Using GPAW 26.7.0 with PBE+D3(BJ), we determined which share of Se replaced by S brings the density of Ga4Te3Se3 (Cm) to 5.7 g/cm³, allowing a deviation of 0.1 g/cm³. Runs are available at 0, 33.3, 66.7 and 100 % and at no other settings.

At 100 %, the calculated value is 5.5 g/cm³.

An undershoot at the very first run, which used the outermost setting, leaves a single direction open. Moving one step in that direction, to 33.3 %, gives 5.9 g/cm³.

A linear estimate based on the last two points places the target near 67 %. We therefore ran at 66.7 %, the closest setting available, and obtained 5.7 g/cm³.

This meets the target within the tolerance, and the search is therefore complete.

For completeness, the calculations are collected in the following table in chronological order.

```
share replaced (%)  density (g/cm³)
100                             5.5
33.3                            5.9
66.7                            5.7
```